# Finding the biaxial strain in the (001) plane that gives BaSrTi2O6 (P4mm) a chosen density

The question here is at which biaxial strain in the (001) plane the density of BaSrTi2O6 (P4mm) reaches 5.50 g/cm³, within 0.01 g/cm³. We answer it with r2SCAN calculations in VASP. The choice is limited to -0.8, 0, +0.8 and +1.6 %. Runs at other settings are not possible.

We start at 0 % and obtain 5.56 g/cm³. The result so far is too high, and stretching a crystal usually lowers its density. On that basis the search continues with +1.6 %, which returns 5.47 g/cm³.

The last two points, joined by a straight line, suggest about +1.07 %. We take the nearest available setting, +0.8 %, which gives 5.52 g/cm³. No setting reaches the target of 5.50 g/cm³ within the tolerance. The neighbouring settings +0.8 % and +1.6 % give results on either side of it, but neither is close enough. The closest is +0.8 %, with 5.52 g/cm³. A straight line between the two results reaches the target at about +1.12 %.

The following table gathers the runs described so far, in the sequence in which they were made.

| strain (%) | density (g/cm³) |
|---|---|
| 0 | 5.56 |
| 1.6 | 5.47 |
| 0.8 | 5.52 |